At which pressure does Lu (hcp) reach a volume per atom of 26.945 Å³, within 0.040 Å³? We determine this by PBEsol calculations with GPAW. The runs can only be carried out at the following settings: 0, 0.5, 1 and 1.5 GPa.

Run 1 is made at 0 GPa. Result: 27.476 Å³.

Known from physics: pressure lowers the volume per atom. With the current value too high, the search moves to 0.5 GPa and obtains 27.210 Å³.

A straight line through the last two runs reaches the target at about 1.00 GPa. The nearest available setting is 1 GPa, which gives 26.955 Å³.

With this, the target of 26.945 Å³ is met within the tolerance, and the search stops.